Which of 15 crystals that contain hafnium has a mean nearest-neighbour distance of 2.7159 Å within 0.0300 Å? Mean nearest-neighbour distance is calculated one candidate at a time with revPBE in VASP 6.6.1. Candidates and their known mean atomic mass:

| candidate | structure | mean atomic mass (u) |
|---|---|---|
| HfN | rock salt | 96.25 |
| Hf3TiN4 | Pm-3m | 79.92 |
| Sr2ZrHfO6 | Fm-3m | 54.09 |
| HfO2 | P4_2/nmc | 70.16 |
| HfSi | Cmmm | 103.29 |
| YZrHf2 | Pmm2 | 134.28 |
| ZrHfN2 | P4/mmm | 74.43 |
| Hf2Si2PCl | P4mm | 79.93 |
| Sr2HfGeO6 | Fm-3m | 52.24 |
| KHf2BiO6 | Amm2 | 70.11 |
| KYHf2O6 | Amm2 | 58.10 |
| HfO2 | P2_1/c | 70.16 |
| KScHf2O6 | Amm2 | 53.70 |
| HfO2 | Pca2_1 | 70.16 |
| HfMoC | P3m1 | 95.48 |

Earlier results for crystals that contain hafnium show that a higher mean atomic mass mostly goes with a larger mean nearest-neighbour distance. This guides the choice of candidates.

Starting with Sr2HfGeO6: mean nearest-neighbour distance 2.1285 Å. Since the result falls short, the next pick has a higher mean atomic mass: HfN at 96.25 u, yielding 2.2764 Å. Below the target, so a higher mean atomic mass is tried next. YZrHf2, at 134.28 u, gives 3.2055 Å. The value is above the target, so the next candidate has a lower mean atomic mass. This is HfSi (103.29 u), which gives 2.7299 Å. This crystal is the one looked for, and the search ends here.